Finding the pressure that gives Zr2Mo3Sn2C3 (P3m1) the lattice parameter c we want

Here is how I looked for the pressure that brings the lattice parameter c of Zr2Mo3Sn2C3 (P3m1) to 18.11 Å, within 0.02 Å. All runs used PBE in GPAW 26.7.0. Only 0, 3, 6 and 12 GPa are available as settings for these runs.

First I tried 6 GPa and got 18.31 Å. With the current value too high, and given that pressure usually shortens the lattice parameters, the sensible next step was 12 GPa. It produced 18.11 Å. With that, the target of 18.11 Å is met within the tolerance, and the search is done.